## Adjusting the biaxial strain in the (001) plane until VW (I4_1/amd) has the required volume per atom

Which biaxial strain in the (001) plane puts the volume per atom of VW (I4_1/amd) at 14.576 Å³, within 0.040 Å³? Calculations with PET-MAD-S 1.6 in UPET settle it. Runs are only available at -4.5, -3, -1.5 and 0 %.

A first run at 0 % gives 14.819 Å³.

The value is too high, and since stretching a crystal usually gives it more volume, the next run uses -3 %. It gives 14.306 Å³.

A straight line through the last two runs reaches the target at about -1.4 %. The nearest available setting is -1.5 %, which gives 14.572 Å³.

14.572 Å³ at -1.5 % is close enough to 14.576 Å³. That took three runs.